# Which biaxial strain in the (10-10) plane gives SeCO (R3m) the wanted band gap

This search sought the biaxial strain in the (10-10) plane giving SeCO (R3m) a band gap of 5.361 eV, within 0.006 eV. All runs used TASK with VASP. Structure relaxation had been done earlier with HSE06+D3. Runs were possible only at 0, +1.5, +3 and +4.5 %.

A first calculation at +1.5 % returned 5.348 eV.

Since the result was too low and the direction was not yet known, a run at +3 % was added. It returned 5.378 eV. The search ended without a match. Neighbouring settings +1.5 % and +3 % bracketed 5.361 eV, yet both missed the tolerance. +1.5 % came nearest with 5.348 eV, and a straight line between the two results crossed the target near +2.1 %.